# Search among crystals of four elements for a target minimum direct gap

The question was which of 16 crystals of four elements has a minimum direct gap of 0.39 eV, within 0.04 eV. We calculated the minimum direct gap for one candidate at a time with optB88-vdW in VASP. Before these calculations, all structures had already been relaxed with rVV10. The candidates and their already known mean atomic masses were as follows.

| candidate | mean atomic mass (u) |
|---|---|
| YPbPI2 (P-6m2) | 116 |
| YPbAsI2 (P-6m2) | 125 |
| YPbSbI2 (P-6m2) | 134 |
| WMo3Te6Se2 (P3m1) | 116 |
| SnBiSbTe4 (R3m) | 137 |
| GeSb2Te3Se (R3m) | 111 |
| GeSnTeSe (R3m) | 99 |
| Si4Sn4Te9S3 (P1) | 92 |
| MgHfGe2O5 (P3m1) | 48 |
| W3MoTeSe7 (Cm) | 111 |
| SnPbTeSe (R3m) | 133 |
| WMo3Te3Se5 (P3m1) | 104 |
| SiPbTeC (R3m) | 94 |
| PtSn2Se3S3 (Cm) | 85 |
| Ge3SnSe2S2 (Pm) | 70 |
| W3MoSe2S6 (P3m1) | 83 |

For crystals of four elements, earlier results indicated that the minimum direct gap is mostly smaller where the mean atomic mass is higher. The choice was guided by this.

The first candidate was Ge3SnSe2S2, and its minimum direct gap came out as 1.20 eV. Since the result was too high, we chose YPbAsI2, with a higher mean atomic mass (125 u). Its result was 0.71 eV. This was too high, so a crystal with a higher mean atomic mass came next: SnBiSbTe4, whose mean atomic mass is 137 u. It gave 0.28 eV. Following a straight line through the last two points, we aimed for a mean atomic mass of about 134 u. The nearest remaining crystal, YPbSbI2 at 134 u, gave 0.49 eV. Between 134 u and 137 u was where the mean atomic mass of the wanted crystal should have been, according to the search rule and the results collected. When the search ended, no candidate left untried had a mean atomic mass in that range. The result nearest to it came from YPbSbI2, at 0.49 eV.